# Band gap screening of films that contain magnesium

We calculate the band gap of 9 films that contain magnesium one by one with PBEsol in Quantum ESPRESSO until one lands within 0.100 eV of 3.178 eV. We already know the mean nearest-neighbour distance of each candidate from earlier calculations, listed here.

| candidate | crystal structure | film | mean nearest-neighbour distance (Å) |
|---|---|---|---|
| MgFeF4(100) | Cmmm | 10.0 Å | 1.98 |
| MgMnGe(100) | P4/nmm | 3.8 Å | 2.50 |
| Mg2Si(110) | antifluorite | 11.2 Å | 2.70 |
| MgHg2Te2S(100) | Imm2 | 4.5 Å | 2.59 |
| MgO(10-10) | wurtzite | 5.7 Å | 1.90 |
| MgZn2CdO4(010) | Amm2 | 3.9 Å | 1.94 |
| Ca3MgHg(100) | – | 8 Å, Mg at the surface | 3.15 |
| Mg2Ge3O8(100) | C2/m | 14.6 Å | 1.89 |
| MgTiO3(11-20) | R-3 | 5.1 Å | 1.88 |

Earlier results show a trend within films that contain magnesium. A larger mean nearest-neighbour distance mostly comes with a smaller band gap, which points to the next candidate.

The search begins with Ca3MgHg(100). Its band gap comes out at 0.000 eV.

Too low. The next choice is MgFeF4(100), with a smaller mean nearest-neighbour distance of 1.98 Å, and it returns 0.000 eV.

The value undershoots, so we select MgTiO3(11-20), whose mean nearest-neighbour distance of 1.88 Å is smaller. This gives 3.236 eV.

The result lies within the tolerance, so this is the crystal we look for, found after three runs.